This entry searches 11 films with (11-20) faces that contain oxygen for one with an ionisation energy of 6.596 eV, within 0.100 eV. Each candidate is calculated in turn with r2SCAN in VASP 6.6.1.

Here are the candidates together with their band gap, as found in earlier calculations.

```
candidate,crystal structure,film,band gap (eV)
ScGaCu2O4(11-20),P-3m1,4.6 Å,1.06
SrZrO2(11-20),R3m,5.5 Å,0.17
MgZnO2(11-20),P-6m2,3.5 Å,1.95
NaLaO2(11-20),R-3m,5.4 Å,2.28
GaCuO2(11-20),R-3m,5.9 Å,1.01
ZnCdO2(11-20),R3m,3.4 Å,1.91
LiSbO3(11-20),R-3,5.2 Å,2.51
CdO(11-20),wurtzite,3.6 Å,1.51
Y2ScAlO6(11-20),P-6m2,7.1 Å,3.69
La2SO2(11-20),P-3m1,6.0 Å,2.67
KClO3(11-20),R3m,8.6 Å,5.93
```

As a guide, earlier results show that films with (11-20) faces that contain oxygen with a larger band gap mostly have a higher ionisation energy.

A first calculation for NaLaO2(11-20) yields an ionisation energy of 3.474 eV. That is too low, so the next candidate has a larger band gap: Y2ScAlO6(11-20), with 3.69 eV. It gives 5.304 eV. The value falls short, so the search turns to KClO3(11-20), whose band gap is larger at 5.93 eV. Its result is 6.779 eV. Here the search comes to an end. Going by the rule that guided it and the results in hand, the crystal being sought would have a band gap between 3.69 eV and 5.93 eV. None of the candidates still untried falls there. For reference, the closest result was 6.779 eV, obtained for KClO3(11-20).